The thickness of a film with (10-10) faces at which the mean nearest-neighbour distance of Rb2SnF6 (P-3m1) reaches 2.201 Å, within 0.001 Å, was sought by calculations at the CHGNet 0.3.0+D3(BJ) level with the chgnet package. The accessible settings are restricted to 5.4, 10.7, 16.1 and 21.4 Å, and no runs are possible at any other value.

The first run, at 21.4 Å, gave 2.203 Å. A value above the target was obtained in the first run, which used a setting at one end of the range. The search is therefore continued on the one remaining side, with 10.7 Å. The result is 2.195 Å. With the target lying between the results for 10.7 Å and 21.4 Å, the next calculation was performed at 16.1 Å, which gave 2.200 Å. The target of 2.201 Å is thus met within the tolerance, and the search is ended after three runs.

The following table lists every run in the sequence in which it was carried out.

\begin{tabular}{lr}
\hline
thickness (Å) & mean nearest-neighbour distance (Å) \\
\hline
21.4 & 2.203 \\
10.7 & 2.195 \\
16.1 & 2.200 \\
\hline
\end{tabular}